Calculations with HSE06@PBE in GPAW 26.7.0 were used to find the biaxial strain in the (001) plane giving GaP (zinc blende) a minimum direct gap of 2.53 eV, within 0.01 eV. Relaxation of the structures had been done with PBE, ahead of the calculations listed here. The set of settings was fixed in advance at -3, -2, -1 and 0 %, so runs could be made at these values only.

A first run at 0 % gave 2.45 eV.

With the first run already at the end of the available settings and its result too low, only one side was left to search. The run at -1 % followed and gave 2.52 eV.

This was within the tolerance, and the search ended after two runs.